# Tuning the maximum atomic spin moment of Mn3WAs2P2 (Pm) through the biaxial strain in the (001) plane

This section searches for the biaxial strain in the (001) plane at which Mn3WAs2P2 (Pm) has a maximum atomic spin moment of 2.67 μB, within 0.01 μB. The runs use r2SCAN in the unnamed plane-wave code. Before these calculations, the crystal structures had been relaxed with PBEsol. No values are stored for settings other than 0, +1.2, +2.4 and +3.6 %.

At +3.6 %, the starting run gives 2.73 μB.

Starting from an end of the range produced a value that was too high, so all remaining candidates lie on one side. Next in line is +2.4 %, with a result of 2.67 μB.

Since this lies within the tolerance of the target, no further runs are needed.